The share of Ge replaced by Pb that gives GeTe (R3m) a chosen mean nearest-neighbour distance

This entry records a search for the share of Ge replaced by Pb at which GeTe (R3m) attains a mean nearest-neighbour distance of 2.9858 Å to within 0.0200 Å, using PBEsol in VASP 6.6.1. For this question the available runs cover 0, 50, 75 and 100 % only.

The first run, at 0 %, gives 2.8287 Å.
The opening run sat at the end of the available range and fell short of the target. Only one direction is left to try, so 50 % follows, with a result of 2.8938 Å.
The last step went the right way but not far enough, so the next run is at 75 %, further on, and gives 2.9907 Å.
This meets the target of 2.9858 Å within the tolerance, and the search is complete.